## ZnCdO2 (R3m): determination of the biaxial strain in the (0001) plane that yields a target volume per atom

It is to be determined at which biaxial strain in the (0001) plane the volume per atom of ZnCdO2 (R3m) reaches 13.76 Å³, within 0.02 Å³. This is answered by calculations with PBEsol in VASP. No setting other than -1, -0.5, 0, +0.5 and +1 % can be used in a run.

The search is started at 0 %, where 13.92 Å³ is found.

So far the result is too high. It is known that stretching a crystal usually gives it more volume. The search is therefore moved to −1 %, and 13.76 Å³ is obtained.

The target is thereby met within the tolerance, so no further runs are made.